The question is at which strain along [0001] under uniaxial stress the transverse strain of AlGa6As5P2 (R3m) comes to −0.547 %, within 0.050 %. It is settled by SevenNet-0 calculations run in SevenNet 0.13.0. Possible settings: -2, -1, +1 and +2 % only.

A first calculation at +1 % yields −0.267 %. Current result too high, and a crystal that is stretched in one direction usually shrinks across it, so the search moves to +2 %. Result: −0.524 %. Target reached within the tolerance after two runs, so no further runs are needed.